For GeSnTe2 (R-3m), the task is to tune the biaxial strain in the (0001) plane until the mean nearest-neighbour distance is 3.033 Å to within 0.001 Å. The calculations were done with PBEsol in VASP 6.6.1. Only -0.8, 0, +0.8 and +1.6 % are available as settings for the runs, so intermediate values can't be checked directly.

Starting at 0 %, the result is 3.012 Å. The value so far is too low. Since stretching a crystal usually moves its atoms apart, the next setting to try is +0.8 %, which gave 3.022 Å. A straight line through the last two runs hits the target at about +1.68 %. The nearest setting available is +1.6 %, which gives 3.032 Å. That sits within the tolerance of the target, so no further runs are needed. Total: three runs.